Target lattice parameter c of AlGaAsP (R3m): determination of the share of P replaced by Sb

Target: a lattice parameter c of 7.166 Å for AlGaAsP (R3m), within 0.030 Å, set by share of P replaced by Sb. Runs use PBEsol in ABINIT. The choice of setting is restricted to 0, 33.3, 66.7 and 100 %.

Starting at 0 % gives 6.816 Å.

Since the first run, at an extreme setting, came out too low, only the settings on one side remain. Setting 33.3 % follows and gives 6.939 Å.

By a straight line through the last two results, the target lies at about 95 %. Run at the nearest setting, 100 %: 7.237 Å.

The results at 33.3 % and 100 % bracket the target. A run at 66.7 %, between them, gives 7.079 Å.

No setting meets the tolerance. The target 7.166 Å lies between the results for 66.7 % and 100 %, but neither is close enough. The nearest is 100 %, with 7.237 Å. Linear interpolation reaches the target at about 85 %.

Below, the same runs appear in the order in which they were carried out.

| share replaced (%) | c (Å) |
|---|---|
| 0 | 6.816 |
| 33.3 | 6.939 |
| 100 | 7.237 |
| 66.7 | 7.079 |